## Screening films that contain lanthanum by work function

We screen 11 films that contain lanthanum for a work function of 4.094 eV, with a tolerance of 0.070 eV. Each calculation uses PBEsol in Quantum ESPRESSO 7.5 and treats a single candidate.

The table gives the mean nearest-neighbour distance of the candidates, taken from earlier calculations.

```
candidate      crystal structure                     film  mean nearest-neighbour distance (Å)
LaCuO3(11-20)               R-3c                    8.2 Å                                1.972
LaO(110)               rock salt                    5.4 Å                                2.464
LaPd2Sb2(100)             P4/nmm                    4.6 Å                                2.715
LaMnSi2(001)                Cmcm                    4.0 Å                                2.542
LaMn2Si2(101)             I4/mmm                    7.4 Å                                2.437
LaIr2Si2(100)             P4/nmm                    8.4 Å                                2.530
LaC2(001)                 I4/mmm                   16.3 Å                                1.718
SrLa3Si4(001)                  –  12 Å, Sr at the surface                                2.748
LaAu(010)                   Cmcm                    5.7 Å                                3.034
La2CdHg(110)                   –  11 Å, Hg at the surface                                3.246
SrLa(11-20)              WC type                   11.6 Å                                3.517
```

Previous results on films that contain lanthanum indicate that the work function is mostly smaller where the mean nearest-neighbour distance is larger. The search relies on this trend. The search begins with LaMnSi2(001). Its work function is 3.572 eV. This falls short of the target. The next candidate has a smaller mean nearest-neighbour distance. We choose LaMn2Si2(101), with 2.437 Å, which yields 4.436 eV. Since the value is above the target, we try LaIr2Si2(100), with a larger mean nearest-neighbour distance of 2.530 Å. This gives 4.083 eV. The target, 4.094 eV, is thus met by this crystal. In total the search took three runs.